### Screening point defects in crystals that contain sulfur for a specified change in volume per atom

This experiment searches 15 point defects in crystals that contain sulfur for a change in volume per atom of −6.36 %, with a tolerance of 0.40 %. The change in volume per atom of each candidate is obtained separately with LDA in SIESTA.

The candidates and their distance to the site's neighbours, as obtained in earlier calculations, are set out below.

| candidate | crystal structure | defect | mean distance to neighbours (Å) |
|---|---|---|---|
| Sn5Se7S3 | P3m1 | 14.3% P | 2.54 |
| WS2 | P6_3/mmc | 25% N, +3% biaxial strain in the (0001) plane | 2.07 |
| VW2MoS8 | Pmm2 | Sb-doped, cell of 24 atoms | 2.55 |
| NbCu3S4 | P-43m | 6.25% P | 2.31 |
| ZrMoS4 | P-6m2 | V-doped, cell of 24 atoms | 2.36 |
| WMoTeS3 | P3m1 | P-doped, cell of 24 atoms | 2.43 |
| Cd2SeS | P3m1 | 25% Ga | 2.49 |
| MoTeS | Cm | 25% Bi | 2.97 |
| Zn3CdSe2S2 | P3m1 | 16.7% In | 2.71 |
| TiSnSe2S2 | P3m1 | 12.5% P | 2.57 |
| CdZnS2 | P3m1 | 25% I | 2.88 |
| In2S3 | R-3c | 12.5% Cd | 2.65 |
| BiSBr | Pnma | 25% Pb | 2.88 |
| PtSnS4 | P2/m | 12.5% As, −2.25% biaxial strain in the (001) plane | 2.64 |
| Cu3SbS4 | I-42m | 16.7% Zn | 2.33 |

Earlier work on point defects in crystals that contain sulfur shows that a larger distance to the site's neighbours is mostly found together with a larger change in volume per atom, and this is used to direct the search.

The calculation of Zn3CdSe2S2 with 16.7% In, as first candidate, yields 4.88 %. Above target. Next: WS2 with 25% N, smaller distance to the site's neighbours (2.07 Å). Result: −6.34 %. This crystal meets the target of −6.36 %, which concludes the search after two runs.